Target density of AlGa7P8 (P-4m2): scan over biaxial strain in the (001) plane

This search looked for the biaxial strain in the (001) plane at which AlGa7P8 (P-4m2) had a density of 4.04 g/cm³, within 0.01 g/cm³. All runs used PBEsol in the unnamed code. Calculations were possible only at -2.4, -1.2, 0, +1.2 and +2.4 %, so the search was restricted to these settings.

Starting at +2.4 %, the calculation returned 3.83 g/cm³. The value at that point was too low. Since stretching a crystal usually lowers its density, the next run used 0 %, which gave 3.93 g/cm³.

A straight line through the last two runs reached the target at about -2.6 %. The nearest available setting was -2.4 %, which gave 4.04 g/cm³. This was close enough to the target, and we stopped the search at that point.